## MgO (rock salt): finding the share of Mg replaced by Cd that gives a chosen band gap

This section determines the share of Mg replaced by Cd at which MgO (rock salt) attains a band gap of 1.6 eV, with a tolerance of 0.3 eV. All runs use r2SCAN in GPAW. Runs are possible at 0, 25, 50 and 75 % and at no other setting.

We begin at 0 %. The result is 5.8 eV. The opening run sat at one end of the range of settings. Its value is too high. This leaves only the settings on one side. The search continues with 50 %, which yields 1.0 eV.

The results at 0 % and 50 % bracket the target. A run at 25 %, which lies between them, yields 1.8 eV. This meets the target of 1.6 eV within the tolerance. The search stops after three runs.